Search over share of O replaced by S for a target lattice parameter b in SrSnO3 (Imma)

The aim here is to find the share of O replaced by S at which SrSnO3 (Imma) has a lattice parameter b of 8.0104 Å, within 0.0400 Å. The lattice parameter b was calculated with HISS in the unnamed code. The setting can take only the values 0, 2.78, 4.17 and 16.67 %, and no other values were available for the calculations.

The search begins at 2.78 %, with a result of 8.1464 Å. The result is too high, but with only one point the direction of change is unknown. A second run at 0 % gives 7.9920 Å. This value is close enough to the target of 8.0104 Å, and no further runs are needed. If one interpolates between the runs, 8.0104 Å is reached exactly at roughly 0.33 %.